# Looking for the strain along [001] under uniaxial stress that gives Ba2TiSnO6 (Pmm2) the wanted volume per atom

This search looks for the strain along [001] under uniaxial stress that brings the volume per atom of Ba2TiSnO6 (Pmm2) to 13.512 Å³ (tolerance 0.010 Å³). Calculations use r2SCAN in VASP 6.6.1. The available settings are limited to -1.6, -0.8, 0, +0.8 and +1.6 %, and the answer must be sought among these.

First run at -1.6 %: 13.454 Å³. With the value too low and knowing that stretching a crystal usually gives it more volume, we step over to 0 %. That run gives 13.573 Å³. Drawing a straight line through the last two points puts the target near -0.82 %. So next is -0.8 %: 13.513 Å³. This falls within the tolerance of the target, and the search ends after three runs.

Below is the full list of runs described above, kept in run order.

```
strain (%)  volume per atom (Å³)
-1.6                      13.454
0                         13.573
-0.8                      13.513
```